**Searching crystals of four elements for a target bulk modulus**

The aim is to find, among 11 crystals of four elements, one with a bulk modulus of 41 GPa, within a tolerance of 7 GPa. The calculations use PBE in VASP 6.6.1 and are done one candidate at a time. Earlier calculations provide the mean nearest-neighbour distance for all candidates. They are collected here.

```
candidate,structure,mean nearest-neighbour distance (Å)
Zn2SiGeP4,I-4,2.311
Mg2ZrHfO6,R3,2.048
ZnCd3Te2Se2,Cmm2,2.636
MgZn2HgO4,P3m1,2.021
ZrNiPtSi2,I-4m2,2.459
CsRbZrCl6,F-43m,2.766
Li3LaBiP,P3m1,2.731
Sr2TiSnO6,P4/mmm,2.155
ZrHfCN,P3m1,2.303
SiGe2SnO8,Cmm2,1.868
TaAlPb2O6,P4/mmm,2.107
```

Earlier results for crystals of four elements show that those with a larger mean nearest-neighbour distance mostly have a lower bulk modulus. This guides the choice of the next candidate.

For the first candidate, MgZn2HgO4, the bulk modulus comes out as 108 GPa.

The value is too high, which points to a larger mean nearest-neighbour distance. The next choice, ZrHfCN at 2.303 Å, yields 235 GPa.

With ZrHfCN the value moved the wrong way, despite its mean nearest-neighbour distance. Other factors matter too, and the search goes on. Since the result exceeds the target, the next choice is CsRbZrCl6, whose mean nearest-neighbour distance of 2.766 Å is larger. It yields 9 GPa.

A straight line through the two latest results meets the target at a mean nearest-neighbour distance of about 2.700 Å, so the next candidate is Li3LaBiP, at 2.731 Å. It yields 45 GPa.

This crystal meets the target of 41 GPa, and the search stops after four runs.